**Search among crystals of three elements for a target volume per atom**

Which of 10 crystals of three elements has a volume per atom of 32.71 Å³, within 0.70 Å³? Candidates are run in turn with optB88-vdW in SIESTA 5.4.2.

The mean atomic mass is already known for all candidates and is listed as follows.

```
candidate  structure  mean atomic mass (u)
GeSb4Te7       P-3m1                   121
YAlN2           P3m1                    36
ReSnSe4         P2/m                   103
Nb2AsP          Imm2                    73
Ga2BiCl        P-6m2                    96
CdZnS2         P-3m1                    60
ZnSnN2         P-6m2                    53
YAlO3           Pnma                    33
MgHgI4         P-4m2                   122
TiSeS           P3m1                    53
```

In earlier results for crystals of three elements, mean atomic masses and volumes per atom mostly moved in the same direction: a higher mean atomic mass, a larger volume per atom. This trend guides the selection here.

YAlO3 is calculated first and gives 10.47 Å³.

The value falls short of the target. Next is GeSb4Te7, which has a higher mean atomic mass (121 u). Result: 32.71 Å³.

That matches the target of 32.71 Å³, so this crystal is the one sought. The search is complete after two runs.